Finding the biaxial strain in its plane that gives ZnCl2 (single layer) a target ionisation energy

For ZnCl2 (single layer), we search for the biaxial strain in its plane that gives an ionisation energy of 7.75 eV within 0.01 eV, using PBE in Quantum ESPRESSO. The data set contains runs at -2, -1, 0, +1 and +2 % only.

A first run at 0 % returns 7.88 eV. Since the value is too high and one run gives no direction, the next run goes to −2 %. It returns 7.75 eV. With this result inside the tolerance, the search is complete.